The question is which of 10 crystals that contain gallium has a mean nearest-neighbour distance of 1.946 Å, within 0.020 Å. We calculate the mean nearest-neighbour distance one candidate at a time with BLYP+D3 in SIESTA. For reference, the known values of mean atomic mass are:

```
candidate   structure  mean atomic mass (u)
Al2GaPN2           Cm                 30.45
GaInAs2          P3m1                 83.60
GaIn3Se2S2        R3m                 79.53
Ga4Sb3As           Cm                 89.89
GaInP2           P3m1                 61.62
Al2GaSb2P          Cm                 66.36
Al2GaInO6          R3                 33.45
Al2GaAs2P          Cm                 50.75
Al2GaSb2As      I-4m2                 73.69
Al2GaAsP2       I-4m2                 43.43
```

The choice is guided by earlier results for crystals that contain gallium, where a higher mean atomic mass usually came with a larger mean nearest-neighbour distance.

1. First up is Ga4Sb3As, with a mean nearest-neighbour distance of 2.623 Å.
2. The result is above target, so a lower mean atomic mass is called for. Al2GaInO6 has 33.45 u and comes out at 1.939 Å.

That matches the target of 1.946 Å, and the search ends with this crystal.